The search covers 8 crystals that contain oxygen. Maximum zone-centre phonon frequency without LO shift is calculated successively with revPBE+D3(BJ) in CP2K until a value within 10 cm⁻¹ of 527 cm⁻¹ is found.

Table: mean nearest-neighbour distance per candidate, from earlier calculations.

```
candidate	mean nearest-neighbour distance (Å)
Ag2O (Pn-3m)	2.06
SiGeO4 (Cmmm)	1.81
RbAgO (P4/nmm)	2.27
ZnO (wurtzite)	1.99
Al2GaInO6 (R3)	1.91
SnO (P4/nmm)	2.26
Cu2O (Pn-3m)	1.84
SiGeSn2O8 (P2/m)	1.89
```

Earlier results for crystals that contain oxygen show that those with a larger mean nearest-neighbour distance mostly have a lower maximum zone-centre phonon frequency without LO shift. This guides the choice of candidates. First calculated: ZnO, with a maximum zone-centre phonon frequency without LO shift of 547 cm⁻¹. Too high. Next candidate with a larger mean nearest-neighbour distance: Ag2O (2.06 Å), result 552 cm⁻¹. With Ag2O, the search moved away from the target, showing that mean nearest-neighbour distance is not all that counts. Since the value is above the target, SnO is chosen for its larger mean nearest-neighbour distance (2.26 Å). Result: 524 cm⁻¹. This crystal fits the search, which ends after three runs.